We searched among 14 crystals that contain sulfur for one with a band gap of 0.508 eV, within 0.100 eV, calculating the band gap with evGW0@r2SCAN in VASP for one candidate at a time. The crystal structures used in these calculations had been relaxed beforehand with r2SCAN.

Each candidate's mean atomic mass was known beforehand and is given in the table below.

| candidate | structure | mean atomic mass (u) |
|---|---|---|
| GaAgHg2Se3S | Cm | 106 |
| Ag2S | Cmcm | 83 |
| Zn2CdSeS2 | P3m1 | 64 |
| Zn3HgS4 | P3m1 | 66 |
| InAgS2 | R-3m | 72 |
| GaIn2Ag3S6 | C2/m | 68 |
| ZnS | R3m | 49 |
| Cu2HgSiSeS3 | Cm | 66 |
| CdAg2SnS4 | Ama2 | 72 |
| ZnS | zinc blende | 49 |
| Mg2AlAgS4 | I-42m | 39 |
| GaAg2BiS4 | I-42m | 78 |
| LiIrS2 | P-3m1 | 66 |
| ZnAg2SnS4 | Ama2 | 66 |

Earlier results for crystals that contain sulfur show that those with a higher mean atomic mass mostly have a smaller band gap, and this trend guided the choice among the candidates.

We began with Mg2AlAgS4, for which the calculation yields 4.067 eV. As the value lies above the target, the search continued with Ag2S, which has a higher mean atomic mass of 83 u and gives 1.903 eV. The value exceeds the target, and we therefore selected GaAgHg2Se3S, whose mean atomic mass of 106 u is higher. Its calculation gives 0.468 eV. With agreement within the tolerance, this crystal is the one sought, found after three runs.